## A target band gap among crystals of space group Cm that contain phosphorus

Calculations with PBE+D3(BJ) in SIESTA are made one candidate at a time, to find which of 16 crystals of space group Cm that contain phosphorus has a band gap of 0.501 eV, within 0.050 eV.

The mean atomic mass of every candidate is already known and is listed below.

```
candidate    mean atomic mass (u)
Ga7SbAs2P4                   63.1
AlGa3As2P2                   56.0
Al6Ga2SbP7                   40.0
Al8SbP7                      34.7
AlGa7SbP7                    53.4
In3SbAsP                     95.4
Ga5InAs5P                    72.4
Ga4In4As3P5                  69.9
Al6SbAsP4                    40.2
In7SbAs2P4                   85.7
Al3SbAsP                     51.4
AsPN2Cl4                     34.5
Ga3SbAsP                     72.8
Al2Ga2As3P                   56.1
Al5Ga3SbP7                   42.7
Ga8SbP7                      56.0
```

Previous results offer a hint for crystals of space group Cm that contain phosphorus: where the mean atomic mass is higher, the band gap is mostly smaller.

To begin, AsPN2Cl4 is calculated. Its band gap is 2.730 eV. Since the value is above the target, In3SbAsP follows, its mean atomic mass of 95.4 u being higher. It returns 0.000 eV. Going by a straight line through the last two results, the target should sit at a mean atomic mass of about 84.2 u. Next comes In7SbAs2P4 (85.7 u), giving 0.000 eV. To bring the value up, a crystal with a lower mean atomic mass is chosen: Ga5InAs5P, at 72.4 u. It gives 0.317 eV. The last two points suggest, along a straight line, a mean atomic mass near 64.7 u. Among those left, Ga7SbAs2P4 is closest at 63.1 u, and its result is 0.724 eV. A linear estimate aims at a mean atomic mass of about 68.2 u, and Ga4In4As3P5, at 69.9 u, is the nearest candidate remaining. It gives 0.533 eV. This crystal fits, and the search ends here.